Goal: find the biaxial strain in the (0001) plane at which the density of states near the Fermi level of WN (wurtzite) reaches 0.760 states/eV per atom, within 0.005 states/eV per atom. Calculations with PBEsol in Quantum ESPRESSO 7.5 answer this. The settings open to us are limited to 0, +1.5, +3 and +4.5 %.

First run at +1.5 % gives 0.688 states/eV per atom. The value is below the target. A single run says nothing about direction, so +3 % is tried as well and gives 0.716 states/eV per atom.

A linear estimate from the last two runs points to about +5.4 %. The closest available setting, +4.5 %, gives 0.761 states/eV per atom. The search ends with this run, as the result lies within the tolerance.